Which share of Mg replaced by Cd brings the density of Mg3Zn5O8 (Pm) to 4.93 g/cm³, within 0.07 g/cm³? SevenNet-l3i5 calculations in SevenNet are made at several settings to find out. Runs are available only at 0, 33.3, 66.7 and 100 %.

The first run, at 0 %, gives 4.44 g/cm³. The starting setting lay at the limit of the range, and its value was below the target. All remaining candidates lay on one side of it. 33.3 % was tried next and gave 4.96 g/cm³. This lies within the tolerance of the target, so the search ends.